### Target mean nearest-neighbour distance among crystals that contain selenium

The aim is to find, among 12 crystals that contain selenium, a crystal whose mean nearest-neighbour distance is 2.5838 Å within 0.0200 Å. Each candidate is calculated in turn with PET-OMat-S in UPET. The mean atomic mass is available for all candidates and appears in the following table.

```
candidate            mean atomic mass (u)
Ag4Bi4Se7S (R3m)                   115.77
Sc2CdSe4 (spinel)                   74.03
Sn2Pb6Te5Se3 (Amm2)                147.22
MnFeSe2 (P-3m1)                     67.18
ZrWSe4 (P4/mmm)                     98.49
Zn4Te2SeS (Amm2)                    78.47
Cd8Se3S5 (P3m1)                     81.03
Zn4Se3S (R3m)                       66.31
Ti3Se4 (C2/m)                       65.64
KFeSe2 (C2/c)                       63.22
Zn3CdTeSeS2 (Pmm2)                  72.41
Sn2Sb2Te4Se (Cm)                   118.92
```

We rely on a trend found in earlier results for crystals that contain selenium. A higher mean atomic mass there mostly comes with a larger mean nearest-neighbour distance. This trend informs which candidate to try.

The first calculation, for Zn3CdTeSeS2, gives 2.4702 Å. This result is too low, so the next candidate should have a higher mean atomic mass. It is Cd8Se3S5, with a mean atomic mass of 81.03 u, and gives 2.5908 Å. This value is within the tolerance. The search ends with this crystal, after two runs.